Calculations with PBE in VASP 6.6.1 determine the biaxial strain in the (100) plane at which the volume per atom of Ta2O5 (Pmmn) comes to 14.18 Å³, within 0.02 Å³. Runs are available only at -0.75, 0, +0.75 and +1.5 %.

At +0.75 %, the first result is 14.30 Å³. So far the value was too high. The next setting, -0.75 %, lies on the side indicated by the fact that stretching a crystal usually gives it more volume. Its result was 14.04 Å³.

By a straight line through the two latest values, the target lies at about +0.06 %. At 0 %, the nearest setting, the result is 14.17 Å³. This is within the tolerance. The search ends after three runs.